We calculate the maximum zone-centre phonon frequency without LO shift of 10 crystals of space group R3m that contain arsenic one after the other with MACE-MPA-0 in MACE, until a value lies within 8.0 cm⁻¹ of 249.8 cm⁻¹.

The candidates and their bulk moduli, as obtained in earlier calculations, are as follows.

```
candidate	bulk modulus (GPa)
Al3InSbAs3	61.8
Al4AsP3	93.6
Al5SbAs4	74.5
Ga5SbAs4	56.0
ZnRuAs2	63.5
Al5AsP3N	96.9
In4As3P	56.5
Ga4BSb2As3	62.6
GaIn4As2P3	60.4
In5SbAs4	48.2
```

Earlier results show a trend for crystals of space group R3m that contain arsenic. Those whose bulk modulus is higher mostly have a higher maximum zone-centre phonon frequency without LO shift, and this guides the selection.

The search begins with Ga4BSb2As3, which gives 449.1 cm⁻¹. To bring the value down, In5SbAs4 is chosen for its lower bulk modulus of 48.2 GPa. It yields 208.3 cm⁻¹. A linear estimate from the last two results points to a bulk modulus near 50.7 GPa. The closest remaining candidate is Ga5SbAs4, at 56.0 GPa, with 244.6 cm⁻¹. The search therefore ends: this is the crystal sought.